There are 10 films that contain oxygen to choose from. We look for one with an ionisation energy of 6.50 eV, within 0.09 eV. The ionisation energy is calculated with PBEsol in Quantum ESPRESSO, one candidate at a time. For each candidate, the band gap is already known from previous calculations. The table collects them.

| candidate | crystal structure | film | band gap (eV) |
|---|---|---|---|
| Cs2BrClO6(010) | Cm | 9.6 Å | 4.25 |
| YCuO2(11-20) | R-3m | 7.0 Å | 2.13 |
| HfO2(100) | I4_1/amd | 4.0 Å | 4.31 |
| AlGaCu2O4(10-10) | P-3m1 | 10.1 Å | 0.96 |
| Rh2O3(0001) | R-3c | 9.2 Å | 0.42 |
| LiBO2(010) | P2_1/c | 8.7 Å | 5.28 |
| Li2ZnGeO4(010) | C2/m | 5.8 Å | 2.72 |
| MgZnO2(11-20) | R-3m | 4.5 Å | 0.32 |
| Na3VO4(100) | I-42m | 12.5 Å | 2.50 |
| TaNbO5(100) | Pmn2_1 | 5.8 Å | 2.26 |

Earlier results for films that contain oxygen show a trend. Those with a larger band gap mostly have a higher ionisation energy. We use this to choose the next candidate.

The first candidate is HfO2(100). Its ionisation energy comes out as 7.15 eV.

The last result is too high. We therefore try Li2ZnGeO4(010), whose band gap of 2.72 eV is smaller. This gives 6.29 eV.

We are below the target. Next is Cs2BrClO6(010), with a larger band gap of 4.25 eV. Its result is 6.48 eV.

This crystal meets the tolerance. The search ends after three runs.